Among 11 crystals that contain potassium, one with a band gap of 1.22 eV is sought. The tolerance is 0.10 eV. Calculations run one by one with Quantum ESPRESSO and PBE. The formation energy of every candidate is known from earlier calculations. It is listed below.

```
candidate  structure  formation energy (eV/atom)
KScZr2O6        Pmm2                       -3.04
K2AlAuI6      P4/mmm                       -0.88
K8Sb5P            Cm                       -0.41
K3LiCr2O8      P-3m1                       -2.04
K4Li2AsP        Amm2                       -0.43
KYZr2O6         Amm2                       -3.13
RbK3Te4Se       Imm2                       -0.60
KZrTiBiO6         Cm                       -2.48
K2HfCl6        Fm-3m                       -2.01
KSrIn3P4       P-43m                       -0.13
K2NbSbO6       Fm-3m                       -1.99
```

Earlier results for crystals that contain potassium show a trend. Those with a higher formation energy mostly have a smaller band gap. This guides the choice of candidate.

The first candidate is KScZr2O6. Its band gap comes out as 3.02 eV.

This is above the target. The next candidate should have a higher formation energy. The choice is K2NbSbO6 (-1.99 eV/atom), which gives 2.00 eV.

If the last two results are joined by a straight line, the target corresponds to a formation energy of roughly -1.19 eV/atom. Among those not yet calculated, K2AlAuI6 (-0.88 eV/atom) is nearest, and the result is 0.00 eV.

No match was found. For the wanted crystal, the formation energy should lie between -1.99 eV/atom and -0.88 eV/atom. This follows from the results so far and from the rule that guided the search. No candidate left untried falls between these values. The result nearest to this range was that of K2NbSbO6, at 2.00 eV.